I wanted to know at which thickness of a film with (010) faces the ionisation energy of ZrO2 (P2_1/c) would come to 3.627 eV, within 0.010 eV. This was worked out with PBE calculations in the unnamed code. Calculations could be done only for the settings 5.2, 7.9, 10.5 and 13.1 Å, and no values between or beyond these were available.

At 10.5 Å, the first calculation gave 3.647 eV. The value was above the target. Since one run could not show the direction, a second run was made at 7.9 Å, which gave 3.723 eV. The last step had gone the wrong way, so the next run was made at 13.1 Å, on the other side. It gave 3.623 eV. This result was close enough to the target of 3.627 eV, and the search was stopped after three runs.